One candidate at a time, G0W0+BSE calculations in VASP 6.6.1 give the refractive index at 589 nm with excitons of 11 crystals that contain oxygen, until one reaches 1.97 within 0.01. These calculations start from structures relaxed with another method, HSE06.

The known mean atomic mass of the candidates is as follows.

| candidate | mean atomic mass (u) |
|---|---|
| GeO2 (I-42d) | 34.88 |
| Ba2ZrTiO6 (P4mm) | 50.97 |
| Sc3Al3WO12 (R3) | 31.14 |
| Sr2HfTiO6 (P4/mmm) | 49.76 |
| LiTaO3 (R3c) | 47.18 |
| CdSiO3 (R-3) | 37.70 |
| Ca2HfTiO6 (P4/mmm) | 40.25 |
| Ca2ZrO4 (I4/mmm) | 33.63 |
| Y2O3 (P-3m1) | 45.16 |
| Ba2HfTiO6 (P4mm) | 59.70 |
| Sc3Ga3WO12 (R3) | 37.89 |

Among crystals that contain oxygen, a higher mean atomic mass mostly goes with a higher refractive index at 589 nm with excitons, according to earlier results. This guides the choice of candidates. First calculated is GeO2. Its refractive index at 589 nm with excitons comes out as 1.65. With the value too low, Sr2HfTiO6 follows, with a higher mean atomic mass of 49.76 u. It yields 2.22. From the last two results, a linear estimate puts the target at about 43.23 u in mean atomic mass. Among those left, Y2O3 is nearest at 45.16 u, and its result is 2.01. With the value too high, Ca2HfTiO6 follows, with a lower mean atomic mass of 40.25 u. It yields 2.18. The result for Ca2HfTiO6 moved away from the target, against the rule of thumb, so mean atomic mass is not all that counts. The search continues. To lower the result, the search moves to a lower mean atomic mass, choosing CdSiO3 (37.70 u). Its result is 1.97. That is within the tolerance, which ends the search with this crystal.